The strain along [0001] under uniaxial stress is sought at which ScInN2 (R-3m) has a density of 6.736 g/cm³ (tolerance 0.004 g/cm³). Runs are done with LDA in CP2K. Runs can only be made at the following settings: -2.25, -1.5, -0.75 and 0 %.

Run 1 at 0 %: 6.707 g/cm³. The result so far is too low, and stretching a crystal usually lowers its density. On that basis the search continues with −1.5 %, which returns 6.765 g/cm³. A straight line through the two latest points meets the target near −0.75 %, so −0.75 % is chosen. Result: 6.736 g/cm³. The search ends here, since the result is close enough to the target. Total: three runs.